### Finding the biaxial strain in the (11-20) plane at which GaAlN2 (P3m1) reaches a set in-plane stress

The task is to find the biaxial strain in the (11-20) plane at which GaAlN2 (P3m1) has an in-plane stress of 4.75 GPa, to within 0.60 GPa. I use r2SCAN in VASP 6.6.1 for the runs. In this workflow I am limited to the settings -1.5, -0.75, +0.75 and +1.5 %.

Starting at -1.5 %, I get -6.48 GPa.

At this point the result was too low. It is known that more stretching needs more tensile stress, so the next run used +0.75 % and gave 3.11 GPa.

Moving the same way again, I run at +1.5 %, since the last step did not go far enough. The result is 6.24 GPa.

Neither +0.75 % nor +1.5 % is close enough, although the target of 4.75 GPa lies between their results and no setting sits between them. The better of the two is +1.5 % at 6.24 GPa. Drawing a straight line between the two results, I estimate about +1.14 %.

For reference, here are all the runs from this workflow in the order in which they were carried out.

| strain (%) | in-plane stress (GPa) |
|---|---|
| -1.5 | -6.48 |
| 0.75 | 3.11 |
| 1.5 | 6.24 |